# Determination of the pressure that gives LaCrAsO (P4/nmm) a specified mean nearest-neighbour distance

For LaCrAsO (P4/nmm), the pressure is varied until the calculated mean nearest-neighbour distance equals 2.365 Å within 0.001 Å. All runs use PBEsol in Quantum ESPRESSO 7.5. Calculations are available only at the following settings: 0, 1.5, 3, 4.5 and 6 GPa.

The first run, at 0 GPa, gives 2.392 Å. At this stage the result is too high. It is known that pressure usually brings the atoms closer together. The search therefore moves to 1.5 GPa, where the value is 2.384 Å. The linear estimate based on the last two runs is approximately 5.1 GPa. The closest setting that can be used is 4.5 GPa, and it yields 2.371 Å. From a straight line through the previous two points, the target should be reached at roughly 5.9 GPa. The next run, at 6 GPa, gives 2.365 Å. This satisfies the tolerance, and the search is concluded.